# Search over strain along [100] under uniaxial stress for a target band gap of Ti2Pt2SiGe (P-4m2)

Calculations with PBE in CP2K 2026.2 were used to find the strain along [100] under uniaxial stress giving Ti2Pt2SiGe (P-4m2) a band gap of 0.720 eV, within 0.020 eV. Only the settings -3.6, -2.4, -1.2 and 0 % were available for the runs.

A first run at 0 % gave 0.891 eV. With the first run already at the end of the available settings and its result too high, only one side was left to search. The run at -2.4 % followed and gave 0.760 eV.

The last two runs, joined by a straight line, met the target near -3.1 %. The next run used -3.6 %, as near as was available, and gave 0.681 eV. Results for -3.6 % and -2.4 %, neighbouring settings, fell on either side of 0.720 eV, both outside the tolerance, so no setting was found. The result for -3.6 %, 0.681 eV, was the closest. On a straight line between the two results the target would be reached at about -3.0 %.